This section describes how I searched 12 crystals that contain titanium for a mean nearest-neighbour distance of 2.2253 Å (within 0.0100 Å), computing the mean nearest-neighbour distance for each candidate in turn with PET-MAD-S 1.6+D3(BJ) in UPET 0.3.1. For all candidates, the mean atomic mass is known beforehand. The values are listed below.

```
candidate           mean atomic mass (u)
TiSi2SnS8 (P-42m)                     40
SrTi2PbO6 (I-42m)                     49
ZrTiO4 (C2/m)                         34
Hf2TiSi3C6 (Cm)                       47
TiO2 (rutile)                         27
Ti3GeO8 (C2/m)                        29
TiTeO4 (Cmmm)                         40
TiPbSO2 (P4/mmm)                      64
TiO2 (Pbca)                           27
SrCaZrTiO6 (I-4)                      36
TiSi4C5 (R3m)                         22
Y2Ti2S2O5 (I4/mmm)                    38
```

In earlier results for crystals that contain titanium, the ones whose mean atomic mass is higher mostly have a mean nearest-neighbour distance that is larger. This trend, which I apply only within crystals that contain titanium, guided the choice.

1. For the first candidate, SrTi2PbO6, the calculation gives 2.1010 Å.
2. To raise the result, I turned to TiPbSO2, which has a higher mean atomic mass of 64 u. Its result is 2.2245 Å.

For TiPbSO2, I obtain 2.2245 Å, which satisfies the target after two runs.